Target: a volume per atom of 19.98 Å³ for Al2GaBAs4 (Cm), with a tolerance of 0.01 Å³. We vary the strain along [100] under uniaxial stress and calculate each case with GFN1-xTB in tblite 0.8.0. The available runs are at 0, +0.8, +1.6 and +2.4 % only.

Starting from 0 %, we obtain 19.92 Å³. We are too low at the moment. We know that stretching a crystal usually gives it more volume. That points to +0.8 %, which gives 19.98 Å³. That is within the tolerance, so the search stops here.